Which of these 9 crystals of space group Pmm2 has a minimum direct gap of 2.91 eV, within 0.10 eV? We calculate the minimum direct gap one candidate at a time, using PBE in Quantum ESPRESSO 7.5. Earlier calculations give the mean nearest-neighbour distance of each candidate:

\begin{tabular}{lr}
\hline
candidate & mean nearest-neighbour distance (Å) \\
\hline
AlGaIn2N4 & 1.984 \\
Mg2ScTaO6 & 1.927 \\
NbAlPb2O6 & 2.040 \\
Cd4PTe2Br & 2.657 \\
Sc2AlGaN4 & 2.006 \\
ZrTi2Pb3O9 & 2.021 \\
TaNb3N4 & 2.208 \\
CaTi2PbO6 & 1.970 \\
ScTaSn2O6 & 2.003 \\
\hline
\end{tabular}

For crystals of space group Pmm2, earlier results show a trend: those with a larger mean nearest-neighbour distance mostly have a smaller minimum direct gap. The search uses this.

1. First candidate: NbAlPb2O6. Its minimum direct gap is 1.89 eV.
2. The value falls short. A crystal with a smaller mean nearest-neighbour distance should help. Mg2ScTaO6, at 1.927 Å, gives 2.86 eV.

The target was 2.91 eV. This crystal meets it, so the search stops.